The question considered here is the share of As replaced by Sb at which AlAs (zinc blende) attains a volume per atom of 29.183 Å³, with a tolerance of 0.300 Å³. Calculations with PBE, carried out in GPAW, are used to answer it. Calculations are available only at 0, 25, 50, 75 and 100 %.

A first calculation at 75 % yields 28.341 Å³.

Since the result falls short of the target and the direction of the dependence is not yet known, a further run follows at 25 %. The result there is 25.124 Å³.

As the last step increased the deviation from the target, the direction is reversed. The calculation at 100 % yields 30.054 Å³.

The target of 29.183 Å³ lies between the results for 75 % and 100 %, which are neighbouring settings, but neither result is within the tolerance. The closer of the two is 75 %, with 28.341 Å³. Linear interpolation between the two results reaches the target at about 87 %.